### How the volume per atom of ScFe2 (P6_3/mmc) responds to biaxial strain in the (0001) plane

The target is a volume per atom of 13.41 Å³ for ScFe2 (P6_3/mmc), with a tolerance of 0.04 Å³. The setting varied is the biaxial strain in the (0001) plane. Each run uses PBEsol in VASP 6.6.1. Runs were possible only at the settings -1, 0, +1 and +2 %.

The starting point is +2 %. It gives 13.65 Å³. The result so far is too high. It is known that stretching a crystal usually gives it more volume. The next run therefore uses 0 %. It gives 13.30 Å³. The last two runs suggest, on a straight line, a setting of about +0.6 %. The closest available choice is +1 %, which gives 13.48 Å³. No setting meets the target of 13.41 Å³. The neighbouring settings 0 % and +1 % give results on either side of it, but neither lies within the tolerance. The closer of the two is +1 %, with 13.48 Å³. A straight line between the two results reaches the target at about +0.6 %.